For Al2GaAs2P (P3m1), which pressure brings the minimum direct gap to 1.48 eV, give or take 0.01 eV? We find out by running PBEsol in VASP. In this set of calculations, runs are possible at 0, 0.5, 1 and 2 GPa and nowhere in between.

A first run at 0 GPa comes out at 1.33 eV. We started at the edge of the range and landed too low. From here the search can only go one way, so we try 0.5 GPa. This gives 1.37 eV. The last two runs, joined by a straight line, point to roughly 1.87 GPa. We take 2 GPa, the nearest option, which gives 1.48 eV. That meets the target, so we stop after three runs.